**Pressure as a handle on the effective hole mass of Li5BrCl4 (I4/mmm)**

Which pressure gives Li5BrCl4 (I4/mmm) an effective hole mass of 0.796 mₑ, within 0.010 mₑ? Calculations with r2SCAN+rVV10 in the unnamed code will tell us. Our options for the calculation are 0, 4, 8, 12 and 16 GPa. Any answer has to be one of these.

Our first run is at 0 GPa, and it returns 1.002 mₑ. Look at where we started: an end of the range, and the value was already too high. Only one direction is left, so we go to 4 GPa, which gives 0.905 mₑ. A straight line through the last two runs hits the target at about 8.5 GPa. The nearest available setting is 8 GPa, and there we get 0.840 mₑ. A linear estimate from the last two runs points to about 10.7 GPa. Taking the nearest available setting, 12 GPa, we get 0.792 mₑ. That is within the tolerance, so we stop.